This entry tracks a search over strain along [001] under uniaxial stress for CaF2 (fluorite). The target is a band gap of 8.037 eV within 0.006 eV, and each run uses r2SCAN in GPAW. Available settings for the runs: 0, +0.5, +1 and +1.5 %, and no others.

The search starts at 0 %, which gives 8.055 eV.
With the starting run at the edge of the range and its value too high, all remaining candidates lie on one side. Result for +0.5 %: 8.026 eV.
No setting meets the tolerance. 0 % and +0.5 % are neighbours and bracket 8.037 eV, yet both miss. The nearer one is +0.5 %, with 8.026 eV. Linear interpolation puts the target at roughly +0.31 %.